We want the pressure at which Ge2C3 (R-3m) has a density of 5.41 g/cm³, give or take 0.02 g/cm³. I used GFN1-xTB in tblite to find it. The runs are limited to 0, 1.5, 3 and 4.5 GPa.

I started at 0 GPa. That gives 5.26 g/cm³.
Right now the value is too low. Since pressure raises the density, I moved to 1.5 GPa. The value there is 5.38 g/cm³.
The direction was right, the distance too short. The next run, at 3 GPa, gives 5.46 g/cm³.
So there is no setting that works. 5.41 g/cm³ lies between what 1.5 GPa and 3 GPa give, and they are adjacent. Both results are outside the tolerance. Of the two, 1.5 GPa is closer at 5.38 g/cm³. A straight-line estimate gives about 2.1 GPa for the target.